Among crystals of the Cu3Au type that contain platinum: which crystal has the maximum zone-centre phonon frequency without LO shift we need

We look for a maximum zone-centre phonon frequency without LO shift of 188 cm⁻¹, within 3 cm⁻¹, among 10 crystals of the Cu3Au type that contain platinum. The maximum zone-centre phonon frequency without LO shift is calculated with PET-OMAD-S in UPET 0.3.1, one candidate at a time. We already know the volume per atom of each candidate from earlier calculations:

| candidate | volume per atom (Å³) |
|---|---|
| ScPt3 | 15.41 |
| Pt3Pb | 16.85 |
| ZrPt3 | 15.94 |
| AuPt3 | 15.46 |
| HgPt3 | 16.00 |
| YPt3 | 16.73 |
| InPt3 | 15.90 |
| Cu3Pt | 12.32 |
| LiPt3 | 13.98 |
| LuPt3 | 16.41 |

Earlier results for crystals of the Cu3Au type that contain platinum show that those with a larger volume per atom mostly have a lower maximum zone-centre phonon frequency without LO shift. We use this to guide the choice. Our first calculation is for Pt3Pb. It gives 155 cm⁻¹. The result is too low. We move to a smaller volume per atom and take HgPt3 (16.00 Å³). It gives 174 cm⁻¹. Using a straight line through the last two results, we aim for a volume per atom near 15.37 Å³. The best match left is ScPt3, at 15.41 Å³. It gives 228 cm⁻¹. A linear estimate through the last two points gives a volume per atom of about 15.85 Å³. Among the remaining crystals, InPt3 is nearest (15.90 Å³). We get 184 cm⁻¹. This is too low, so we go to a crystal with a smaller volume per atom. That is AuPt3, with 15.46 Å³. Its result is 186 cm⁻¹. So the search ends here, after five runs. This is the crystal we wanted.